I wanted to find the biaxial strain in the (0001) plane at which Li2NbBiO6 (R3) had a minimum direct gap of 1.57 eV, to within 0.01 eV, and ran PBE calculations in Quantum ESPRESSO to find it. I was limited to runs at 0, +1.2, +2.4 and +3.6 %, so no intermediate settings were tried.

I started at +2.4 %, which gave 1.46 eV. The value was below the target, but a single run gave no direction, so I tried +1.2 % as well. That gave 1.52 eV.

A straight line through the last two runs reached the target at about +0.2 %. The nearest available setting was 0 %, which gave 1.56 eV. The result was within the tolerance, which ended the search after three runs.